What we set out to find was the strain along [100] under uniaxial stress that brought the transverse strain of SiGeSn2O8 (Pmmm) to 0.6 % within 0.1 %, using PBE calculations in VASP. Only the settings -1.6, -0.8, +0.8 and +1.6 % are admissible for the calculations.

To begin with we ran at +1.6 %, and the result was -0.6 %. Since a crystal that is stretched in one direction usually shrinks across it, and our value was too low, we went to +0.8 % next. It came out at -0.3 %. Joining the last two results with a straight line pointed to about -1.60 % for the target. The run at -1.6 %, the nearest available setting, gave 0.6 %. This was close enough to 0.6 %, so no further runs were needed.

For reference, this is every run we made, listed in the order we made them.

| strain (%) | transverse strain (%) |
|---|---|
| 1.6 | -0.6 |
| 0.8 | -0.3 |
| -1.6 | 0.6 |